**Adjusting biaxial strain in the (0001) plane to reach a set Fermi velocity for ZrMoN2 (P-6m2)**

Runs with PBEsol in VASP 6.6.1 are used to locate the biaxial strain in the (0001) plane at which the Fermi velocity of ZrMoN2 (P-6m2) equals 2.26 ×10⁵ m/s, within 0.02 ×10⁵ m/s. Settings that can be run are limited to -1.5, -0.75, 0, +0.75 and +1.5 %.

Starting at 0 %, the result is 2.37 ×10⁵ m/s. Above target. To find the direction, a second run at -0.75 %: 2.50 ×10⁵ m/s. A straight line through the last two runs reaches the target at about +0.63 %. Nearest available setting +0.75 %: 2.30 ×10⁵ m/s. Right direction, too short a step. Run at +1.5 %: 2.26 ×10⁵ m/s. That meets the target 2.26 ×10⁵ m/s within tolerance. Search stopped after four runs.